## Search over strain along [0001] under uniaxial stress for a given transverse strain of Zr5Hf3N8 (P-6m2)

The aim is to find the strain along [0001] under uniaxial stress at which the transverse strain of Zr5Hf3N8 (P-6m2) reaches 0.23 %, within 0.03 %. This is determined from LDA calculations in VASP. No runs can be made at settings other than -1.5, -0.75, +0.75 and +1.5 %.

Starting at +1.5 %, the result is -0.31 %. The next run uses -0.75 % and gives 0.16 %. It was chosen because the value so far is too low and a crystal that is stretched in one direction usually shrinks across it.

Continuing in the same direction, the next run is at -1.5 % and yields 0.32 %. The target of 0.23 % lies between the results for the neighbouring settings -1.5 % and -0.75 %. Neither result is within the tolerance, so the search ends without a match. The closest is -0.75 % at 0.16 %, and linear interpolation places the target near -1.08 %.